The goal is the strain along [100] under uniaxial stress that brings the volume per atom of Si2GeO6 (C2) to 13.52 Å³, with a tolerance of 0.02 Å³. The runs use PET-OMat-S in UPET. For this question, the workflow performs runs at -2.4, -1.2, 0, +1.2 and +2.4 % and at no intermediate setting.

We start at 0 % and obtain 13.64 Å³. The current result is too high, and stretching a crystal usually gives it more volume. The next run therefore uses −2.4 % and yields 13.42 Å³. A straight line through the two latest results meets the target near −1.3 %, so the next run uses −1.2 % and returns 13.53 Å³. This value falls within the tolerance, and the search concludes.

The table below lists all runs described above in the order in which they were made.

| strain (%) | volume per atom (Å³) |
|---|---|
| 0 | 13.64 |
| −2.4 | 13.42 |
| −1.2 | 13.53 |